### Search among films that contain oxygen for a given electron affinity

Among 12 films that contain oxygen, the workflow seeks one with an electron affinity within 0.200 eV of 3.744 eV, calculating the electron affinity with PBE in Quantum ESPRESSO 7.5 for one candidate at a time.

The following mean nearest-neighbour distances come from earlier calculations on the candidates.

```
candidate        crystal structure                     film  mean nearest-neighbour distance (Å)
GaBiO3(001)                   C2/m                   13.8 Å                                 2.05
TiGeO4(010)                   Cmmm                   13.0 Å                                 1.88
YAlO3(11-20)                  R-3c                    8.0 Å                                 1.95
GeSnO4(001)                 P2_1/c                   10.3 Å                                 1.88
La2TeO2(101)                I4/mmm                    3.9 Å                                 2.44
HfSiO4(110)                  F-43m                   11.7 Å                                 1.68
ZrHfO4(100)                   P2_1                   15.3 Å                                 2.06
SrTiO3(100)                 I4/mcm                    8.3 Å                                 2.01
TiO2(110)                   rutile                    9.9 Å                                 1.90
LaCuSO(11-20)                P-6m2                    6.0 Å                                 2.17
HfO2(100)                   Pca2_1                    7.9 Å                                 2.01
MgZnSn2O6(0001)                  –  10 Å, Zn at the surface                                 2.01
```

Among films that contain oxygen, earlier results show that a larger mean nearest-neighbour distance mostly goes with a smaller electron affinity. This guides the choice of candidates. Starting with TiGeO4(010), the result is 6.350 eV. Too high. A candidate with a larger mean nearest-neighbour distance is next, LaCuSO(11-20) (2.17 Å), which gives 1.922 eV. The linear estimate from the last two results is a mean nearest-neighbour distance of about 2.05 Å. The closest candidate left is GaBiO3(001), at 2.05 Å, which gives 3.144 eV. The result lies below the target, so the search moves to a smaller mean nearest-neighbour distance. SrTiO3(100), at 2.01 Å, gives 3.670 eV. This is the crystal being looked for. The search ends after four runs.